I searched for the biaxial strain in the (0001) plane at which the strain normal to the plane of Ir (hcp) comes to -0.692 %, with a tolerance of 0.200 %, running r2SCAN in GPAW. I can only run the calculations at -2, -1, +1 and +2 %, so the answer has to come from one of those settings.

My first run was at +2 %, which gives -1.470 %.

The current value is too low. I went to -1 % because a crystal that is stretched in a plane usually gets thinner across it, and that run returned 0.851 %.

Fitting a straight line to the last two points puts the target near +1.0 %, so I ran the closest available setting, +1 %, and got -0.751 %.

That is within the tolerance, so I stopped there.